Runs with PBE in the unnamed plane-wave code determine at which biaxial strain in the (001) plane the volume per atom of Sr2ZrVO6 (P4/mmm) comes to 13.778 Å³, within 0.060 Å³. Calculations can be run at 0, +1.5, +3 and +4.5 % only.

The search starts at 0 %, with a result of 13.039 Å³.

The current value is too low. It is known that stretching a crystal usually gives it more volume. The next setting is therefore +3 %, giving 13.609 Å³.

The last two runs, joined by a straight line, put the target at about +3.9 %. The run at +4.5 %, nearest available, gives 13.910 Å³.

Between the neighbouring settings +3 % and +4.5 % the result passes 13.778 Å³ without either coming within the tolerance. The nearest result is 13.910 Å³, for +4.5 %. A straight line between the two gives the target at about +3.8 %.